# Selection of crystals that contain niobium by formation energy

For 9 crystals that contain niobium, the formation energy is not yet known. The crystal that reaches -1.1166 eV/atom, within 0.0800 eV/atom, is located by calculating the candidates successively with PBEsol in Quantum ESPRESSO.

Previous calculations have established the volume per atom of all candidates. The values are collected in the table that follows.

```
candidate              volume per atom (Å³)
NbPbO3 (I4/m)                        15.266
Hf2TiNbN4 (Pmmm)                     10.691
NbRhGe (half-Heusler)                17.194
Nb4CN3 (Pm-3m)                       10.614
ZrNbO4 (P-4m2)                       10.678
Nb3Bi (Pm-3n)                        18.753
NbAg3O4 (C2/c)                       14.864
NbRu (R-3m)                          15.474
ZrHfNbN3 (Imm2)                      11.220
```

For crystals that contain niobium, previous results indicate that the formation energy is mostly higher where the volume per atom is larger. The choice of the next candidate is based on this trend. The search begins with Hf2TiNbN4. Its formation energy is calculated to be -1.7585 eV/atom. Since the value is too low, ZrHfNbN3 is calculated next, its volume per atom (11.220 Å³) being larger. The result is -1.7271 eV/atom. The value lies below the target. The search therefore turns to NbAg3O4, whose volume per atom of 14.864 Å³ is larger, and obtains -1.1584 eV/atom. Since this result is within the tolerance, the crystal in question is the one looked for.